## The strain along [001] under uniaxial stress that gives Mn6GeSnC2 (P4/mmm) a chosen volume per atom

The search varies the strain along [001] under uniaxial stress until the volume per atom of Mn6GeSnC2 (P4/mmm) matches 11.34 Å³ within 0.01 Å³, using PBE in VASP. Only the settings 0, +1, +2 and +3 % are available for this search.

The initial setting is +2 %, and the result is 11.48 Å³. The current value is too high. It is known that stretching a crystal usually gives it more volume. This points the search to 0 %, and the run there gives 11.33 Å³. The value falls within the tolerance of the target, which ends the search.